## Step by step: reaching a chosen in-plane stress in SiGe3 (Cm) by changing the biaxial strain in the (001) plane

At which biaxial strain in the (001) plane does the in-plane stress of SiGe3 (Cm) reach -1.9 GPa, within 0.4 GPa? We answer this with calculations using PET-MAD-S 1.6 in UPET. Runs are available at -3, -1.5, +1.5 and +3 % and at no other settings.

Our starting point is -3 %, which gives -4.5 GPa.
Our current value is too low. Because more stretching needs more tensile stress, the next run uses -1.5 %, and the result is -2.1 GPa.
This is within the tolerance of the target, so the search ends here after two runs.